Selecting from films that contain scandium by ionisation energy

This section describes a search among 9 films that contain scandium for an ionisation energy of 3.532 eV, within a tolerance of 0.080 eV. Each candidate was calculated in turn with PW91 as implemented in SIESTA 5.4.2. The geometries entering these calculations come from a prior relaxation with PBEsol. For each candidate, the band gap is already known from earlier calculations, as listed below.

```
candidate,crystal structure,film,band gap (eV)
Y2ScGaN4(010),Cm,8.1 Å,0.6
YSc4N5(110),I4/mmm,4.6 Å,0.3
ScZnInO4(11-20),R3m,5.1 Å,1.8
Sc2O3(11-20),R3m,8.5 Å,4.0
YSc2InN4(100),I-4m2,6.9 Å,0.9
Sc3Ga2N5(100),C2/m,18.0 Å,0.9
ScN(001),rock salt,4.5 Å,0.5
ScAlSi2O7(001),–,"9 Å, Sc at the surface",2.7
Sc2TiSiO7(010),Cm,4.3 Å,3.2
```

The choice is guided by earlier results for films that contain scandium: those with a larger band gap mostly also have a higher ionisation energy.

Starting with ScN(001), we obtain an ionisation energy of 3.078 eV.

The result falls short of the target, which points to a crystal with a larger band gap. For YSc2InN4(100), with 0.9 eV, the value is 3.491 eV.

This crystal therefore meets the requirement, and no further candidates need to be calculated.